Among 11 crystals of space group R-3c, we look for a minimum direct gap of 6.17 eV within 0.20 eV. Candidates are run one after another, with r2SCAN in GPAW. All crystal structures had been relaxed with PBEsol before these calculations.

The table lists the known mean atomic mass of every candidate.

| candidate | mean atomic mass (u) |
|---|---|
| Ga2O3 | 37.49 |
| YAlS3 | 42.41 |
| YAlSe3 | 70.56 |
| Al2O3 | 20.39 |
| MgGeO3 | 28.99 |
| LuBO3 | 46.76 |
| MgSiO3 | 20.08 |
| MoF3 | 38.24 |
| CdSe3C | 72.27 |
| Y2O3 | 45.16 |
| MgCO3 | 16.86 |

We use a trend from earlier results for crystals of space group R-3c: where the mean atomic mass is higher, the minimum direct gap is mostly smaller. We start with MgGeO3, which gives 3.26 eV. That falls short. A lower mean atomic mass should help, so we take MgCO3 with 16.86 u. It yields 6.31 eV. That is the crystal we were after. The search ends.